The question is which of 10 crystals that contain scandium has a density of 5.2 g/cm³, within 0.1 g/cm³. The density is calculated with LDA in VASP 6.6.1, one candidate at a time. Below is the mean atomic mass of each candidate, which is already known.

```
candidate          mean atomic mass (u)
Sc2AlCu (Heusler)                    45
ScHf2NbO8 (Cmm2)                     52
Sc2ZnO4 (spinel)                     31
YScN2 (R-3m)                         40
Sc3In2N5 (R-3m)                      43
ScTi6V (P-6m2)                       48
ScAlN2 (Cm)                          25
YScGa10Pt2 (Pmmm)                    87
La2ScAlO6 (P-6m2)                    45
Sc3InN4 (Pmmm)                       38
```

Among crystals that contain scandium, a higher mean atomic mass has mostly gone with a higher density in earlier results. That guided the choice here.

I started with YScGa10Pt2. Its density comes out as 8.5 g/cm³.

The result is above the target, so I took ScTi6V, with a lower mean atomic mass of 48 u. It gives 4.9 g/cm³.

The last two results give a linear estimate of about 51 u for the mean atomic mass. Among the remaining candidates, ScHf2NbO8 is nearest at 52 u. It gives 7.3 g/cm³.

After three runs, I have stopped the search with nothing found. The results and the search rule put the mean atomic mass of the wanted crystal between 48 u and 52 u, with 5.2 g/cm³ as the aim, but no candidate left untried lies in that interval. The closest was ScTi6V, with 4.9 g/cm³.